# Looking among crystals of four elements for a given volume per atom

I go through 15 crystals of four elements one by one, calculating the volume per atom with LDA in SIESTA, until one is within 0.500 Å³ of 13.836 Å³. The mean atomic mass of each candidate, known before the search:

<table>
<tr><th>candidate</th><th>structure</th><th>mean atomic mass (u)</th></tr>
<tr><td>GeSnSe2S2</td><td>Pm</td><td>68.90</td></tr>
<tr><td>NiPt2IrSi4</td><td>Pm</td><td>94.18</td></tr>
<tr><td>AgAu2PSe4</td><td>I-42m</td><td>106.08</td></tr>
<tr><td>FeRuBi2O6</td><td>R3</td><td>67.09</td></tr>
<tr><td>CoNiSiGe</td><td>P4mm</td><td>54.59</td></tr>
<tr><td>ZrHf2Ti2N5</td><td>Imm2</td><td>61.40</td></tr>
<tr><td>Al2CuGeS5</td><td>P3m1</td><td>38.94</td></tr>
<tr><td>Sc2AlGa2N5</td><td>R3m</td><td>32.64</td></tr>
<tr><td>HfW3Mo2N6</td><td>P-3m1</td><td>83.83</td></tr>
<tr><td>Ti2SnPbO6</td><td>P4/mmm</td><td>51.76</td></tr>
<tr><td>Ba2ZrTiO6</td><td>Amm2</td><td>50.97</td></tr>
<tr><td>BaAu2AsP</td><td>I4mm</td><td>127.43</td></tr>
<tr><td>Zr2AuBiO6</td><td>P4/mmm</td><td>68.44</td></tr>
<tr><td>TaWSn2S8</td><td>P3m1</td><td>71.56</td></tr>
<tr><td>Co2PdPtSi4</td><td>Pm</td><td>66.46</td></tr>
</table>

For crystals of four elements, earlier results suggest that the volume per atom is mostly larger where the mean atomic mass is higher. I pick candidates on that basis.

I start with AgAu2PSe4: 24.190 Å³.

Too high, so next a crystal with a lower mean atomic mass: Ba2ZrTiO6, at 50.97 u. It gives 13.508 Å³.

That is the one. I stop here.